Using LDA in VASP 6.6.1, we search for the biaxial strain in the (0001) plane that brings the minimum direct gap of SrMg2N2 (P-3m1) to 2.08 eV, accepting any result within 0.01 eV. The calculations can be done at -0.8, 0, +0.8 and +1.6 % and at no other settings.

A first run at +1.6 % yields 1.92 eV. The first run already used the setting at the end of the range, and its value came out too low. Only settings on one side remain, so the next run used 0 %, which gave 2.03 eV. A linear estimate from the two most recent runs gives about -0.73 %. The nearest available setting is -0.8 %, which yields 2.08 eV. The value is within the tolerance, and we stopped the search at this point, after three runs in total.